The biaxial strain in the (001) plane is sought at which the minimum direct gap of Al2AsP (P-4m2) reaches 1.153 eV, within 0.009 eV. This is answered by calculations with PBEsol in Quantum ESPRESSO. Available settings: -1, 0, +1 and +2 %. No other settings can be run.

The first run is made at 0 %. It gives 1.329 eV.

Too high a value is obtained. One run does not show the direction. A second run is therefore made at +2 %, with 1.155 eV. The result is close enough to 1.153 eV, and the search is complete.